I want to find, among 14 crystals of space group P-4m2, one with a longitudinal speed of sound of 6.91 km/s, within 0.10 km/s. I compute the candidates one after another with SevenNet-l3i5 in SevenNet. The candidates and their known mean atomic masses:

| candidate | mean atomic mass (u) |
|---|---|
| TiAlP2 | 34 |
| AlGaIn2Sb4 | 102 |
| MgHgS2 | 72 |
| GaAlAs2 | 62 |
| TiAlN2 | 26 |
| CdSnP2 | 73 |
| MnCoPd3Pt3 | 127 |
| TiAlSb2 | 80 |
| Ga2SbP | 73 |
| Zn2TeSe | 84 |
| Si3Ge | 39 |
| TiAlAs2 | 56 |
| Li2VSe2 | 45 |
| LiIn3P2Te2 | 84 |

Earlier results for crystals of space group P-4m2 show that those with a higher mean atomic mass mostly have a lower longitudinal speed of sound. I use this to guide the choice of the next candidate.

I begin with AlGaIn2Sb4 and obtain a longitudinal speed of sound of 3.30 km/s. Since the result falls short of the target, I choose Si3Ge, with a lower mean atomic mass of 39 u. It yields 6.86 km/s. With this crystal the target is met, and I end the search after two runs.